To find the biaxial strain in the (0001) plane at which MgTi2NiO6 (R3) had a volume per atom of 10.12 Å³, within 0.02 Å³, a series of PBEsol calculations was run in Quantum ESPRESSO. Runs could be performed only at -1, 0, +1 and +2 %.

The search began at -1 %, which gave 9.89 Å³.

At this stage the result was too low. It is known that stretching a crystal usually gives it more volume, so the search moved to 0 %. There the value was 10.00 Å³.

Drawing a straight line through the last two results placed the target near +1.1 %. The closest setting available was +1 %, and it gave 10.12 Å³.

The result lay within the tolerance of the target, so the search for 10.12 Å³ was complete after three runs.